## Searching among crystals of four elements for a crystal with a set band gap

The task is to find, among 13 crystals of four elements, one with a band gap of 0.967 eV to within 0.100 eV. I run LDA in CP2K 2026.2 for one candidate after another. I took the structures from an earlier relaxation with PBEsol.

For every candidate, the mean atomic mass is known in advance and given below.

```json
[
  {"candidate": "Al3Ga2BN6", "structure": "P31m", "mean atomic mass (u)": 26.3},
  {"candidate": "CsLaTi2S6", "structure": "P-6m2", "mean atomic mass (u)": 56.0},
  {"candidate": "Si2GeSn3N8", "structure": "Imm2", "mean atomic mass (u)": 42.6},
  {"candidate": "Sc2Al2GaSb5", "structure": "Cc", "mean atomic mass (u)": 82.2},
  {"candidate": "SiGeSnO6", "structure": "P1", "mean atomic mass (u)": 35.0},
  {"candidate": "La2ScAlO6", "structure": "P4/mmm", "mean atomic mass (u)": 44.6},
  {"candidate": "YSc2GaN4", "structure": "I4/mmm", "mean atomic mass (u)": 38.1},
  {"candidate": "MgZnPbS3", "structure": "P3m1", "mean atomic mass (u)": 65.5},
  {"candidate": "Ga4InSb2As3", "structure": "Cm", "mean atomic mass (u)": 86.2},
  {"candidate": "CdCu2SnS4", "structure": "I-42m", "mean atomic mass (u)": 60.8},
  {"candidate": "SnPbBi2O6", "structure": "P4/mmm", "mean atomic mass (u)": 84.0},
  {"candidate": "Al3SbAsP", "structure": "Pmm2", "mean atomic mass (u)": 51.4},
  {"candidate": "GaGeSbSe4", "structure": "I-4m2", "mean atomic mass (u)": 82.9}
]
```

In earlier results for crystals of four elements, the band gap mostly went down when the mean atomic mass went up. This guides the search.

1. The first candidate is Al3SbAsP, with a band gap of 0.692 eV.
2. That is too low, so I take a crystal with a lower mean atomic mass next: Si2GeSn3N8, whose mean atomic mass is 42.6 u. It gives 1.019 eV.

This crystal meets the target, and I end the search.